**A target ionisation energy among films that contain silicon**

Among 8 films that contain silicon, which reaches an ionisation energy of 4.653 eV to within 0.020 eV? Calculations with VASP at the PBE level, one crystal at a time, decide it.

The band gap of each candidate is known from earlier calculations and listed below.

| candidate | crystal structure | film | band gap (eV) |
|---|---|---|---|
| Lu2Si2O7(110) | C2/m | 10.7 Å | 4.01 |
| Si3Ge(100) | P2/m | 19.2 Å, H-capped | 0.73 |
| TiSiC2(11-20) | P3m1 | 4.9 Å | 0.39 |
| Si2SnC3(100) | Imm2 | 9.7 Å | 0.33 |
| SiC(110) | zinc blende | 6.2 Å, H-capped | 2.46 |
| SiSn(10-10) | wurtzite | 3.7 Å, H-capped | 1.46 |
| Si2GeSnC2(11-20) | P3m1 | 3.5 Å | 0.58 |
| Si2GeC(11-20) | R3m | 3.6 Å | 0.87 |

The choice is guided by earlier results for films that contain silicon: where the band gap is larger, the ionisation energy is mostly higher.

The search begins with TiSiC2(11-20), at 4.199 eV. Since the value is too low, we pick SiSn(10-10) with its larger band gap (1.46 eV) and obtain 4.937 eV. A straight line through the last two results puts the target at a band gap of about 1.05 eV. Closest among those left is Si2GeC(11-20) (0.87 eV), which gives 5.003 eV. Si2GeC(11-20) took the value further from the target despite its band gap, so the rule of thumb has limits here. We continue. Since the value is too high, we pick Si2GeSnC2(11-20) with its smaller band gap (0.58 eV) and obtain 4.644 eV. The result is within tolerance, so this is the crystal sought, and the search ends after four runs.